We determine, with r2SCAN in VASP, the pressure at which Ni2SnBi (P-6m2) attains a lattice parameter c of 15.39 Å to within 0.04 Å. Calculations are available only at 0, 4, 8 and 16 GPa.

Starting at 0 GPa gives 15.50 Å.

Because pressure usually shortens the lattice parameters, a value that is too high points to 4 GPa. It gives 15.32 Å.

The search ends without a match. The target of 15.39 Å falls between the results for 0 GPa and 4 GPa, adjacent settings, yet neither is within tolerance. The nearest is 4 GPa (15.32 Å). Interpolating linearly, the target would be reached at about 2.4 GPa.